r2SCAN calculations in VASP 6.6.1 locate the strain along [001] under uniaxial stress that gives CsPbBr3 (cubic perovskite) a band gap of 1.95 eV, within 0.02 eV. The setup permits calculations at -4.5, -3, -1.5 and 0 % and at no other settings.

The first run, at 0 %, gives 2.04 eV. The search opens at the extreme end of the range, and the result there is too high. That leaves settings on one side only. We run -3 % next and obtain 1.84 eV.

The straight line through the two latest runs hits the target at about -1.4 %. We take -1.5 %, the nearest setting, and obtain 1.95 eV. That result meets the tolerance, and the search ends after three runs.